We have 8 crystals that contain niobium. We look for one with an effective hole mass of 1.54 mₑ, within 0.06 mₑ. Each candidate is calculated separately with PBEsol, using VASP. From earlier calculations, each candidate has a known minimum direct gap. The table gives them.

| candidate | minimum direct gap (eV) |
|---|---|
| Na2NbSbO6 (P4/mmm) | 1.83 |
| Ba2Nb2O7 (C2/m) | 4.38 |
| Li2Nb2S3O3 (R3) | 1.02 |
| Nb2SnPb3O9 (P-3m1) | 1.52 |
| MgNb2O6 (P2_1/c) | 3.28 |
| NbAlSi2O8 (I-4m2) | 3.58 |
| NbGaO4 (P2_1/c) | 2.33 |
| Li7NbO6 (R3) | 4.05 |

To choose, we look at earlier results for crystals that contain niobium. There, a larger effective hole mass mostly goes with a larger minimum direct gap.

1. The search begins with Li2Nb2S3O3, which gives 0.53 mₑ.
2. This is too low. So we pick a crystal with a larger minimum direct gap: NbGaO4, with 2.33 eV. It gives 1.51 mₑ.

This crystal is the one we were looking for.